Which of 12 crystals that contain mercury has a bulk modulus of 85.4 GPa, within 2.0 GPa? The bulk modulus is calculated with PET-OMAD-S in UPET 0.3.1, one candidate at a time.

From earlier calculations, the volume per atom is known for every candidate:

\begin{tabular}{lr}
\hline
candidate & volume per atom (Å³) \\
\hline
Hg3PbSe4 (P-43m) & 31.1 \\
Mg2HgPt (P6\_3/mmc) & 19.2 \\
ZnHgSe2 (R3m) & 25.4 \\
ZnIn4HgS8 (F-43m) & 22.1 \\
MgHg4Te4Se (R3m) & 33.2 \\
Zn2CdHgSe4 (P3m1) & 25.3 \\
Hg3Te2S (I-4m2) & 31.3 \\
AlAgHg2Se4 (I-42m) & 26.3 \\
Cu2HgI4 (P-42m) & 32.2 \\
ZnBe2Cd4HgSe8 (Cm) & 24.3 \\
Hg6Sn2TeSe7 (Pm) & 24.2 \\
HgF2 (fluorite) & 14.1 \\
\hline
\end{tabular}

Earlier results for crystals that contain mercury show that those with a larger volume per atom mostly have a lower bulk modulus, and this guides the choice.

For the first candidate, Hg3PbSe4, the result is 44.8 GPa.

Since the result is too low, Mg2HgPt is chosen for its smaller volume per atom (19.2 Å³). It gives 85.8 GPa.

This matches the target of 85.4 GPa within the tolerance, and after two runs the crystal sought has been found.